**Finding the biaxial strain in the (111) plane that gives CdS (zinc blende) a wanted density**

Question: at what biaxial strain in the (111) plane is the density of CdS (zinc blende) equal to 4.462 g/cm³, within 0.008 g/cm³? Method: MACE-MPA-0 calculations with MACE 0.3.16. The choice is limited to -1, 0, +1 and +2 %, the only settings at which runs can be made.

At 0 %, the first result is 4.560 g/cm³. So far the result is too high. We know that stretching a crystal usually lowers its density, so we move to +1 % and get 4.509 g/cm³.

A linear estimate from the last two runs points to about +1.9 %, so we run at +2 %, the closest setting, and get 4.458 g/cm³. This is within the tolerance, so the search stops here.